Which biaxial strain in the (100) plane puts the band gap of ZrTi3O8 (P2/m) at 2.01 eV, within 0.01 eV? Calculations with PBEsol in SIESTA 5.4.2 settle it. Geometries come from an earlier relaxation with PBE. Runs are only available at -3, -1.5, 0, +1.5 and +3 %.

Starting at 0 %: 1.86 eV.

That is too low, and one run doesn't tell which way to go, so I tried +3 %: 1.78 eV.

That made it worse, so the next run is at -3 % on the other side, giving 2.01 eV.

This is within the tolerance, and the search is done.